I look for a surface energy of 2.39 J/m², within 0.02 J/m², among 10 films with (100) faces that contain iron. The calculations are done with MEAM in LAMMPS, one crystal at a time. I start from the mean nearest-neighbour distance of the candidates, which is known from earlier calculations:

```
candidate      crystal structure    film  mean nearest-neighbour distance (Å)
Fe2Co(100)                  Fmmm   7.1 Å                                2.422
Fe4Ni(100)                  C2/m  17.5 Å                                2.439
FeCo(100)                   Cmmm   6.9 Å                                2.405
Fe4Co(100)                  C2/m  17.1 Å                                2.439
FePd3(100)                  Pmmn   8.9 Å                                2.680
MnFe6(100)                  C2/m   4.4 Å                                2.476
FeCoNi(100)                 C2/m  18.1 Å                                2.479
Fe2CoNi3(100)                 C2   8.1 Å                                2.474
Fe2CoNi(100)              I4/mmm   7.3 Å                                2.432
MnFeNi2(100)               I-4m2   3.5 Å                                2.424
```

Within films with (100) faces that contain iron, earlier results point to a trend: the mean nearest-neighbour distance and the surface energy mostly move in opposite directions. I choose the next candidate with this in mind.

Starting with MnFeNi2(100), I get 1.98 J/m².

That is too low, so I turn to a crystal with a smaller mean nearest-neighbour distance: FeCo(100), at 2.405 Å. It gives 2.45 J/m².

From a linear estimate based on the last two results, the target should lie near a mean nearest-neighbour distance of 2.407 Å. The closest remaining candidate is Fe2Co(100) (2.422 Å). It gives 2.39 J/m².

This is near enough to 2.39 J/m², and I take this crystal as the one sought.